# A wanted density for Li2O (antifluorite), reached by changing the share of O replaced by S

At which share of O replaced by S does the density of Li2O (antifluorite) come to 1.810 g/cm³? The tolerance is 0.020 g/cm³. Runs are done with LDA in SIESTA. The available settings are 0, 25, 50, 75 and 100 %. No others can be run.

The first run is at 0 %. It gives 2.118 g/cm³.

Run one was at an extreme setting. The value was above the target. Only one direction is left to search. 25 % was tried next. Result: 1.988 g/cm³.

By a straight line through the last two results, the target lies near 59 %. 50 % is the closest setting available. It yields 1.890 g/cm³.

A straight line through the last two runs reaches the target at about 70 %. The nearest available setting is 75 %. It gives 1.799 g/cm³.

This lies within the tolerance. The search ends.